At which strain along [100] under uniaxial stress does the uniaxial stress of FeCo2Ni (P4/mmm) come to 1.5 GPa, to within 0.4 GPa? Calculations with LDA in the unnamed plane-wave code are used to find out. Permitted settings for the runs: -2, -1, +1 and +2 %.

A first calculation at +2 % yields 3.5 GPa. Given that the present value is too high and that more stretching needs more tensile stress, the appropriate next setting is -1 %. It gives -1.7 GPa. A linear estimate from the last two points puts the target near +0.8 %. The run at +1 %, the closest available setting, gives 1.7 GPa. The deviation from the target is within the tolerance, which ends the search.